# Finding the strain along [11-20] under uniaxial stress that gives TiSnS4 (P3m1) a target band gap

Goal: the strain along [11-20] under uniaxial stress at which TiSnS4 (P3m1) has a band gap of 0.274 eV, within 0.006 eV. Calculations with vdW-DF-C09 in SIESTA. Geometries come from an earlier relaxation with PBE+D3(BJ). Settings other than -2.25, -1.5, -0.75 and 0 % cannot be run.

Run 1, at 0 %, gives 0.337 eV.

Too high at the first run, which used the outermost setting. The next run therefore uses -1.5 % and gives 0.274 eV.

The target of 0.274 eV is met within tolerance, so the search stops here.